The minimum direct gap of Sr2ZrSnO6 (I4/m) as a function of biaxial strain in the (100) plane, with a search for a target value

Here I determine, with PBEsol calculations in VASP 6.6.1, the biaxial strain in the (100) plane at which Sr2ZrSnO6 (I4/m) has a minimum direct gap of 4.00 eV within 0.01 eV. The available settings are -0.75, 0, +0.75 and +1.5 %, and I have no runs between them.

The first run, at 0 %, gives 4.09 eV.

This is above the target, and one run does not show which way to move. A second run at +0.75 % gives 4.00 eV. With this, the search is done. The result is within the tolerance, and it took two runs.